The search described here concerns the pressure at which the density of CuSbSe2 (R3m) attains 5.454 g/cm³, allowing a deviation of 0.010 g/cm³. It relies on calculations with PBE, run in VASP 6.6.1. Calculations can be performed only at the following settings: 0, 0.5, 1 and 2 GPa.

The search begins at 2 GPa, where the result is 5.581 g/cm³. The result so far is too high. The relation that pressure raises the density determines the side on which the search continues, and the calculation at 1 GPa yields 5.458 g/cm³. The target is thereby reached within the tolerance, and the search closes after two runs.